Finding the strain along [001] under uniaxial stress that gives NbAlO4 (Cmmm) a chosen band gap

We look for the strain along [001] under uniaxial stress that gives NbAlO4 (Cmmm) a band gap of 3.161 eV, to within 0.007 eV. Each run is a G0W0@PBE calculation in VASP 6.6.1. Structure relaxation was done separately, with LDA. The choice of settings is fixed. Calculations can be done at 0, +1, +2 and +3 %, and at no other values.

At 0 %, the first run gives 3.027 eV.

The first run used the setting at one end of the range. Its result was too low. Only settings on one side remain, so +2 % comes next. It gives 3.126 eV.

Next comes a linear estimate. The last two runs point to about +2.7 %. At +3 %, the closest setting, the result is 3.164 eV.

This is within the tolerance. The search ends.